The task is to find, among 13 films that contain niobium, a crystal whose work function is 4.519 eV within 0.030 eV. Each candidate is computed in turn with PBE in GPAW 26.7.0.

For each candidate, the mean nearest-neighbour distance from earlier calculations is listed here.

| candidate | crystal structure | film | mean nearest-neighbour distance (Å) |
|---|---|---|---|
| TiNbAlC(11-20) | P-6m2 | 4.6 Å | 2.24 |
| Ti2Nb9(111) | – | 10 Å, Ti at the surface | 2.72 |
| TaNb2C3(001) | Immm | 4.8 Å | 2.18 |
| Nb4N5(001) | I4/m | 6.4 Å | 2.06 |
| TaNbN(100) | P4/nmm | 7.9 Å | 2.13 |
| NbMo(110) | – | 9 Å, Nb at the surface | 2.73 |
| ZrNbC2(11-20) | R-3m | 6.5 Å | 2.12 |
| TaNbC(11-20) | P3m1 | 6.3 Å | 2.12 |
| TaNbC2(0001) | – | 9 Å, Ta at the surface | 2.10 |
| TaNbGa6(010) | C2/m | 9.6 Å | 2.67 |
| TaNbSi(11-20) | – | 8 Å, Si at the surface | 2.51 |
| HfTaNbC3(110) | I4mm | 9.1 Å | 2.17 |
| NbNiSi(101) | P4_2/mmc | 13.2 Å | 2.37 |

Earlier results for films that contain niobium show that those with a larger mean nearest-neighbour distance mostly have a larger work function. This guides the choice of the next candidate.

1. We begin with TiNbAlC(11-20) and obtain 3.732 eV.
2. To bring the value up, the next candidate has a larger mean nearest-neighbour distance: Ti2Nb9(111) (2.72 Å). It returns 3.526 eV.
3. Contrary to expectation, Ti2Nb9(111) takes us further from the target, a sign that mean nearest-neighbour distance is not all that counts. We continue searching. To bring the value up, the next candidate has a larger mean nearest-neighbour distance: NbMo(110) (2.73 Å). It returns 4.531 eV.

This is the crystal we were looking for, so the search ends.